For LuNiSb (half-Heusler), which pressure gives a linear thermal expansion coefficient at 300 K of 8.72 ×10⁻⁶/K? Within 0.10 ×10⁻⁶/K is close enough. Calculations with PBEsol in VASP will tell. Runs are only possible at 0, 2, 4 and 8 GPa.

The first run is at 0 GPa. It gives 10.26 ×10⁻⁶/K. Starting at an extreme setting gave a value that was too high. Only one direction is now open. The next run uses 2 GPa and returns 9.43 ×10⁻⁶/K. From the last two runs, a linear estimate gives roughly 3.7 GPa. The closest setting we can use is 4 GPa. There the value is 8.72 ×10⁻⁶/K. That lies within the tolerance. The search is complete after three runs.